Pressure and the volume per atom of CdPbTe2 (I4/mcm)

This search looked for the pressure that brought the volume per atom of CdPbTe2 (I4/mcm) to 30.9 Å³, within 0.3 Å³, using SevenNet-0 calculations in SevenNet 0.13.0. Only 0, 1.5, 3 and 4.5 GPa were available as settings for the runs.

At 3 GPa, the first result was 29.1 Å³. The value so far was too low. Since pressure lowers the volume per atom, the next run used 1.5 GPa, which gave 30.3 Å³. The step had been in the right direction but too short. A run at 0 GPa, further along, gave 31.7 Å³. The search closed with no setting inside the tolerance. The results for 0 GPa and 1.5 GPa, two neighbouring settings, lay on either side of 30.9 Å³. Of these, 1.5 GPa was closer, giving 30.3 Å³. A linear estimate put the target at roughly 0.9 GPa.